Using Quantum ESPRESSO 7.5 with PBEsol, we search for the strain along [001] under uniaxial stress at which the band gap of CaTe (rock salt) comes to 1.35 eV within 0.01 eV. Runs are only possible at the following settings: -2, -1, 0, +1 and +2 %.

A first calculation at 0 % yields 1.31 eV.

This is too low, and a single run does not show which way to go, so a second run follows at +2 %. It gives 1.35 eV. This meets the tolerance, and the search ends here, having taken two runs in total.